We search 14 crystals of space group Im-3m for one with a density of 2.813 g/cm³ to within 0.300 g/cm³, running PBE calculations in VASP 6.6.1 one candidate at a time. The candidates and their mean atomic mass, which is known in advance, are as follows.

| candidate | mean atomic mass (u) |
|---|---|
| Li4Si | 11 |
| Ba4Er | 143 |
| Cd3Pb4Te | 162 |
| AgSi3 | 48 |
| Si4S | 29 |
| Si6As | 35 |
| B7I | 25 |
| Si3Ge | 39 |
| Zn4F3 | 46 |
| SiC4 | 15 |
| As4Te3 | 97 |
| TaTl6 | 201 |
| Ta4Mo | 164 |
| GaC4 | 24 |

In earlier results for crystals of space group Im-3m, mean atomic mass and density mostly rise together: a higher mean atomic mass tends to mean a higher density.

1. First up is Zn4F3. Its density is 5.172 g/cm³.
2. Too high. We move to Li4Si, whose mean atomic mass is lower at 11 u, and get 0.919 g/cm³.
3. Since the result is below the target, we pick a crystal with a higher mean atomic mass, namely Si3Ge (39 u). It gives 3.824 g/cm³.
4. A straight line through the last two results puts the target at a mean atomic mass of about 29 u. Of the crystals left, Si4S comes nearest, at 29 u, and gives 2.571 g/cm³.

This crystal is the one we were looking for, and the search stops here.